Target effective hole mass of AlInCu2O4 (P2/m) and the corresponding biaxial strain in the (001) plane

For AlInCu2O4 (P2/m), the biaxial strain in the (001) plane that brings the effective hole mass to 1.100 mₑ within 0.006 mₑ was sought through calculations with PBE in VASP. The settings available for the runs are limited to -2.4, -1.6, -0.8 and 0 %.

At −0.8 %, the first calculation yielded 1.178 mₑ. The result exceeds the target. Since one run cannot indicate the direction, a further run was made at −1.6 %, which yielded 1.131 mₑ.

By a linear estimate, the target is reached at about −2.13 %. The run at the nearest setting, −2.4 %, yielded 1.099 mₑ. With this, the target was reached to within the tolerance after three runs in total.